Calculations with SevenNet-0 in SevenNet are used to locate the biaxial strain in the (100) plane at which ZrHfNbN3 (Imm2) has a mean nearest-neighbour distance of 2.242 Å, within 0.001 Å. Calculations are available only at 0, +0.75, +1.5 and +2.25 %.

The search starts at +1.5 %, where the result is 2.246 Å. It is known that stretching a crystal usually moves its atoms apart. Given a result that is too high, the search continued with 0 %, which gave 2.238 Å. A straight line through the previous two results crosses the target at about +0.75 %. Taking the nearest available setting, +0.75 %, yields 2.242 Å. The value falls within the tolerance, which ends the search after three runs.